Which of 10 niobium vacancies in crystals that contain phosphorus has a defect formation energy of 3.203 eV, within 0.030 eV? The defect formation energy is calculated for one candidate at a time with PET-OMat-S in UPET 0.3.1.

Earlier calculations give the following maximum shifts of a host atom for the candidates.

| candidate | crystal structure | defect | max. shift of a host atom (Å) |
|---|---|---|---|
| NbP | I4_1md | Nb vacancy, cell of 35 atoms | 0.06 |
| Nb4CoP | P4/mcc | Nb vacancy, cell of 23 atoms | 0.13 |
| Ta2Nb4AsP5 | Cm | Nb vacancy (site 2 of 4), cell of 35 atoms | 0.05 |
| TaNbP2 | Imm2 | Nb vacancy, cell of 35 atoms | 0.06 |
| TaNb3P4 | Pm | Nb vacancy (site 2 of 3), cell of 31 atoms | 1.15 |
| TaNb2P3 | Cm | Nb vacancy (site 2 of 4), cell of 35 atoms | 0.06 |
| Nb2AsP | Imm2 | Nb vacancy (next to 2 As and 4 P), cell of 35 atoms | 0.09 |
| TaNb3AsP3 | Pmm2 | Nb vacancy (next to 4 As and 2 P), cell of 31 atoms | 0.08 |
| Nb2PC | P6_3/mmc | Nb vacancy, cell of 31 atoms | 0.09 |
| NbPS | Immm | Nb vacancy, cell of 29 atoms | 0.10 |

The choice is guided by earlier results for niobium vacancies in crystals that contain phosphorus, in which the defect formation energy is mostly lower where the maximum shift of a host atom is larger. For the Nb vacancy in TaNbP2, the first candidate, the defect formation energy comes out as 3.775 eV. To lower the result, the Nb vacancy in Nb4CoP, with a larger maximum shift of a host atom of 0.13 Å, is calculated next: 2.857 eV. From the last two results, a linear estimate gives a maximum shift of a host atom of about 0.10 Å. The closest candidate left is the Nb vacancy in NbPS (0.10 Å), which gives 3.109 eV. To raise the result, the Nb vacancy in Nb2AsP, with a smaller maximum shift of a host atom of 0.09 Å, is calculated next: 3.191 eV. The search ends here, as this crystal fulfils the requirement.